The task is to find the thickness of a film with (001) faces that gives SiO2 (P4_12_12) a minimum direct gap of 3.65 eV, to within 0.02 eV. The runs use LDA in GPAW. Calculations are available only at the following settings: 5.2, 6.9, 8.6 and 10.3 Å.

Starting at 8.6 Å, the run gives 3.72 eV. Since the result is too high and one run cannot tell the direction, a second run follows at 6.9 Å. It gives 3.64 eV. With this value inside the tolerance, no further runs are needed.